Search for the biaxial strain in the (001) plane at which W2MoO9 (Cmmm) reaches a target minimum direct gap

It is to be determined at which biaxial strain in the (001) plane the minimum direct gap of W2MoO9 (Cmmm) reaches 0.91 eV, within 0.01 eV. This is answered by calculations with PBE in GPAW. Only the settings -1, 0, +1 and +2 % are available for runs.

The initial setting is 0 %, for which the calculation gives 0.97 eV.

This value is above the target. Since the direction of the required change cannot be inferred from a single run, a second run is made at +1 %, which gives 0.91 eV.

The target is thereby met within the tolerance, so no further runs are made.